## The biaxial strain in the (001) plane needed for a target minimum direct gap in SrTi2PbO6 (P4/mmm)

This search looks for the biaxial strain in the (001) plane at which the minimum direct gap of SrTi2PbO6 (P4/mmm) hits 1.98 eV to within 0.01 eV, using PBEsol as implemented in GPAW. Runs are possible only at -3, -2, -1 and 0 %.

We start at 0 % and get 2.06 eV.

The first run sat at one end of the available range and came out too high, so only settings on one side remain. The next run uses -2 % and gives 1.98 eV. That is within the tolerance, so the search ends here.